At which biaxial strain in the (001) plane does the maximum zone-centre phonon frequency without LO shift of B2SbAs (P-4m2) come to 679.8 cm⁻¹, within 2.0 cm⁻¹? This was answered with PBE calculations in Quantum ESPRESSO. Runs were possible only at -2, -1, 0, +1 and +2 %.

A first calculation at 0 % returned 657.4 cm⁻¹.

Since the result was too low and the direction was not yet known, a run at -1 % was added. It returned 668.9 cm⁻¹.

From a straight line through the last two points, the target lay at about -1.9 %. A run at the nearest available setting, -2 %, returned 680.6 cm⁻¹.

The result fell inside the tolerance, so no further runs were made. The search took three runs.